A search of crystals that contain bismuth for a chosen elastic constant C33

Which of 10 crystals that contain bismuth comes to an elastic constant C33 of 43.7 GPa, give or take 0.7 GPa? To find out, rVV10 calculations in the unnamed plane-wave code are run for one candidate at a time.

For each candidate the mean nearest-neighbour distance is already known from earlier calculations, and these values are collected in the following table.

<table>
<tr><th>candidate</th><th>structure</th><th>mean nearest-neighbour distance (Å)</th></tr>
<tr><td>Bi5PTe3Se3</td><td>P3m1</td><td>3.02</td></tr>
<tr><td>InGe2BiS5</td><td>P3m1</td><td>2.65</td></tr>
<tr><td>Ga4BiSb3</td><td>I4mm</td><td>2.88</td></tr>
<tr><td>Bi5SbTe3Se3</td><td>P3m1</td><td>3.07</td></tr>
<tr><td>Bi5AsTe3Se3</td><td>P3m1</td><td>3.04</td></tr>
<tr><td>Ga2GeBi2Te7</td><td>P-3m1</td><td>2.99</td></tr>
<tr><td>SiBiTe3</td><td>R-3</td><td>2.65</td></tr>
<tr><td>GeBi2Te4</td><td>R-3m</td><td>3.09</td></tr>
<tr><td>GeBi2Te2S2</td><td>R3m</td><td>2.89</td></tr>
<tr><td>GeBi2Sb2Te7</td><td>P-3m1</td><td>3.10</td></tr>
</table>

Earlier results for crystals that contain bismuth show that those with a larger mean nearest-neighbour distance mostly have a higher elastic constant C33, and this guides the choice of candidates. The crystal GeBi2Te2S2 comes first, and its elastic constant C33 turns out to be 39.4 GPa. That is too low, so a crystal with a larger mean nearest-neighbour distance is chosen next: Ga2GeBi2Te7, whose mean nearest-neighbour distance is 2.99 Å. It gives 40.1 GPa. As the result is too low, the search moves to a larger mean nearest-neighbour distance and takes Bi5SbTe3Se3 (3.07 Å), which comes out at 43.8 GPa. With this the result falls inside the tolerance, which identifies the crystal that was looked for.